**Search over pressure for a chosen minimum direct gap of TiWO5 (I4mm)**

The aim was to find the pressure at which the minimum direct gap of TiWO5 (I4mm) reached 0.83 eV, within 0.02 eV. This was determined by calculations with PBE in GPAW. Calculations could be carried out only at 0, 5, 10 and 20 GPa.

The run at 20 GPa came first and gave 1.08 eV. The value from the first run was too high, and that run had already used a setting at the limit of the range. This left settings on one side only. The run with 10 GPa gave 0.91 eV. A straight line through the last two runs reached the target at about 5.3 GPa. The nearest available setting, 5 GPa, gave 0.82 eV. The target of 0.83 eV was thereby met within the tolerance, and the search ended after three runs.

A record of all runs, kept in the order in which they were made, follows.

```
pressure (GPa)	minimum direct gap (eV)
20	1.08
10	0.91
5	0.82
```